The target is a volume per atom of 16.354 Å³ for Li2Zn5Pt5 (Cmm2), within 0.020 Å³, and the setting to find is the biaxial strain in the (001) plane. The runs used PET-MAD-S 1.6 in UPET. Settings other than -1.5, -1, -0.5 and 0 % cannot be run.

I started at 0 %, which gives 16.666 Å³.

The value so far is too high. Since stretching a crystal usually gives it more volume, the next run was −1 %, which gave 16.451 Å³.

The linear estimate from the last two runs is about −1.45 %. The closest setting available is −1.5 %, giving 16.346 Å³.

This lies within the tolerance of the target, which ends the search.